The biaxial strain in the (001) plane that gives AlInP2 (P-4m2) a chosen volume per atom

Runs with PW91 in GPAW determine the biaxial strain in the (001) plane at which AlInP2 (P-4m2) has a volume per atom of 23.49 Å³, within 0.02 Å³. Only the settings -1, -0.5, 0, +0.5 and +1 % are available for this search.

At 0 %, the first calculation gives 23.36 Å³. The value so far is too low. Since stretching a crystal usually gives it more volume, the search moves to +1 %, which gives 23.59 Å³.

A straight line through the last two runs reaches the target at about +0.57 %. The nearest available setting is +0.5 %, and it gives 23.48 Å³. This meets the target of 23.49 Å³ within the tolerance, so no further run follows.